The task is to find which of 13 crystals of space group P-6m2 has a density of 2.4 g/cm³, within 0.3 g/cm³. We calculate the density one candidate at a time with PBE in VASP. The mean atomic mass is known beforehand for each candidate:

```
candidate  mean atomic mass (u)
ScTiSe                    57.26
Ti4RuC                    50.76
SrCl2                     52.84
HfWSi3                    89.32
ZnSi3N                    32.73
Cd7S                     102.37
W3Mo2                    148.68
Sn2TeO2                   79.40
GeSb3O2                   78.32
B6N                       11.27
HfHgF                    132.69
CaLi6N2                   12.19
Y2ScAs3                   74.59
```

Among crystals of space group P-6m2, those with a higher mean atomic mass mostly have a higher density, according to earlier results. We use this to choose the next candidate.

The first calculation, for HfWSi3, returns a density of 9.1 g/cm³.

Above target. Next comes B6N, with a lower mean atomic mass (11.27 u), and the result is 2.5 g/cm³.

That value meets the target, which identifies this crystal and ends the search.